At what pressure does the mean nearest-neighbour distance of NbCu6Mo (P-6m2) reach 2.5744 Å, within 0.0020 Å? Calculations with PET-MAD-S 1.6 in UPET answer this. Only 0, 2, 4 and 8 GPa can be used as settings.

First run: 2.5667 Å at 2 GPa.

The last result was too low. The choice of the next setting follows from the fact that pressure usually brings the atoms closer together. That setting is 0 GPa. It yields 2.5758 Å.

That is within the allowed distance from 2.5744 Å. The search is complete.

Interpolating between runs gives about 0.31 GPa for exactly 2.5744 Å.